The biaxial strain in the (0001) plane is varied until the in-plane stress of Ga5SbAs2P2 (R3m), calculated with PBE in VASP 6.6.1, lies within 0.4 GPa of 3.5 GPa. The choice is limited to -3, -1.5, +1.5 and +3 %, since runs are possible only there.

At +1.5 %, the first run gives 2.0 GPa. The value so far is too low. Since more stretching needs more tensile stress, the next setting is +3 %, which gives 3.7 GPa. That is close enough to 3.5 GPa. The search needed two runs in all.